Selection of a crystal by band gap from crystals of four elements

We sought, among 13 crystals of four elements, a crystal with a band gap of 0.5 eV to within 0.1 eV. Candidates were calculated one after another with r2SCAN using GPAW. All structures used here were relaxed beforehand with PBEsol.

The following table gives the known mean atomic mass of each candidate.

```json
[
  {"candidate": "ZrHfW2C2", "structure": "P3m1", "mean atomic mass (u)": 110},
  {"candidate": "ZrAl2PbO6", "structure": "R32", "mean atomic mass (u)": 45},
  {"candidate": "ZnAg2SnS4", "structure": "I-42m", "mean atomic mass (u)": 66},
  {"candidate": "Al2Ga2AsP3", "structure": "Amm2", "mean atomic mass (u)": 45},
  {"candidate": "AlGa2InO6", "structure": "Cm", "mean atomic mass (u)": 38},
  {"candidate": "TaNb3CN3", "structure": "P3m1", "mean atomic mass (u)": 64},
  {"candidate": "Hf2Co4SiGe", "structure": "P4/mmm", "mean atomic mass (u)": 87},
  {"candidate": "Zr2InCoNi", "structure": "Cmmm", "mean atomic mass (u)": 83},
  {"candidate": "AlCd3Ni3As", "structure": "Pmm2", "mean atomic mass (u)": 77},
  {"candidate": "AlGa2In5P8", "structure": "Pm", "mean atomic mass (u)": 62},
  {"candidate": "MgAgHBr2", "structure": "Pmmm", "mean atomic mass (u)": 59},
  {"candidate": "CuTeCN", "structure": "R3m", "mean atomic mass (u)": 54},
  {"candidate": "BaAlGeH", "structure": "P3m1", "mean atomic mass (u)": 59}
]
```

For crystals of four elements, earlier results indicate that the band gap is mostly smaller where the mean atomic mass is higher. The search made use of this relation. We began with AlGa2In5P8, for which the band gap is 1.4 eV. With the value above the target, the search moved to Zr2InCoNi, a crystal with a higher mean atomic mass (83 u), which gives 0.0 eV. Fitting a straight line to the last two points, the target corresponds to a mean atomic mass near 76 u. AlCd3Ni3As, at 77 u, is the nearest candidate left and yields 0.0 eV. With the value below the target, the search moved to ZnAg2SnS4, a crystal with a lower mean atomic mass (66 u), which gives 0.6 eV. With the tolerance met, this crystal is identified as the one sought.